## CdO (zinc blende): finding the thickness of a film with (110) faces that gives the wanted minimum direct gap

At what thickness of a film with (110) faces does the minimum direct gap of CdO (zinc blende) come to 1.737 eV within 0.040 eV? I determined this with HSE06 calculations in VASP. I used structures relaxed with LDA as input for these calculations. The available runs cover 3.5, 7.1, 10.6 and 14.2 Å and nothing in between.

The run at 10.6 Å comes out at 1.483 eV. The result lies below the target. I do not yet know which way to go, so I try 14.2 Å, which gives 1.318 eV. Wrong direction. At 3.5 Å, on the other side, the result is 2.203 eV. The runs at 3.5 Å and 10.6 Å bracket the target. Next is 7.1 Å, between the two: 1.741 eV. This result meets the target within the tolerance, and four runs were enough.